We seek the biaxial strain in the (001) plane for which the calculated mean nearest-neighbour distance of MoSiGe (I4mm) equals 2.6319 Å within 0.0004 Å. All runs use PET-OMat-S in UPET 0.3.1. The setting can take only the values -0.75, 0, +0.75 and +1.5 %, and each run uses one of these.

We begin at 0 %, which yields 2.6385 Å. The current value is too high, and stretching a crystal usually moves its atoms apart. Accordingly, -0.75 % is chosen next. It gives 2.6322 Å. This is within the tolerance, so the search ends.